**Locating the pressure at which ZrTiO4 (R-3m) reaches a target lattice parameter c**

This section describes a search: at which pressure does the lattice parameter c of ZrTiO4 (R-3m) come to 17.01 Å, within 0.01 Å? The calculations were done with PBE, using CP2K 2026.2. Keep in mind that calculations can be run only at 0, 3, 6 and 9 GPa, so the answer has to be one of these settings.

The first run, at 6 GPa, gives 16.87 Å. The result so far is too low, and pressure usually shortens the lattice parameters. On that basis the search continues with 3 GPa, which returns 16.94 Å. Drawing a straight line through the last two results, we expect the target at about 0.0 GPa. The nearest setting we can use is 0 GPa, and it gives 17.01 Å. The result lies within the tolerance, which completes the search after three runs.